I ask at which pressure the band gap of K2Te (antifluorite) reaches 2.952 eV, within 0.020 eV, and answer it with r2SCAN calculations in VASP. For this question I am restricted to runs at 0, 1, 2, 3 and 4 GPa.

Beginning with 0 GPa, I get 2.586 eV. I began at an extreme setting, and the value came out too low. That leaves the settings on a single side, and of these I take 1 GPa next. The result is 2.731 eV. The change was in the right direction but too small, so I take 3 GPa next and obtain 2.939 eV. This meets the target of 2.952 eV within the tolerance, so no further run is needed.